Find, among 8 tungsten vacancies, one with a defect formation energy of 4.7 eV within 0.1 eV. Each candidate is calculated in turn with PBE+D3(BJ) in VASP. Start from outward shift of the neighbours, known for each candidate from earlier calculations.

```
candidate   crystal structure                                                                 defect  mean outward shift of neighbours (Å)
W2Mo2Se3S5               P3m1                              W vacancy (site 1 of 2), cell of 35 atoms                                 0.045
W4Se7S                   P3m1                              W vacancy (site 2 of 4), cell of 35 atoms                                −0.061
W3MoSe4S4                Pmm2                              W vacancy (site 1 of 3), cell of 23 atoms                                 0.023
W3MoTe4S4                P3m1                              W vacancy (site 2 of 3), cell of 35 atoms                                 0.005
W2Mo2SeS7                  Cm                     W vacancy (next to 4 S and 2 Se), cell of 23 atoms                                −0.010
TiWSeS3                  P3m1                                            W vacancy, cell of 23 atoms                                 0.015
WS2                  P6_3/mmc  W vacancy, +2.4% biaxial strain in the (0001) plane, cell of 23 atoms                                 0.030
WMoTe4                 P2_1/m                                            W vacancy, cell of 23 atoms                                −0.005
```

Use the trend found earlier for tungsten vacancies: a larger outward shift of the neighbours mostly means a higher defect formation energy. The search begins with the W vacancy in W2Mo2Se3S5, giving 6.2 eV. The result is above the target, so we move to a smaller outward shift of the neighbours and take the W vacancy in TiWSeS3, at 0.015 Å. Result: 5.1 eV. A straight line through the last two results puts the target at an outward shift of the neighbours of about 0.004 Å. Of the crystals left, the W vacancy in W3MoTe4S4 comes nearest (0.005 Å), and it gives 3.5 eV. Solution. To reach 4.7 eV, the wanted crystal would need an outward shift of the neighbours between 0.005 Å and 0.015 Å, as follows from the results and the search rule. No untried candidate falls in this interval, and the search closes here. The closest value obtained was 5.1 eV, for the W vacancy in TiWSeS3.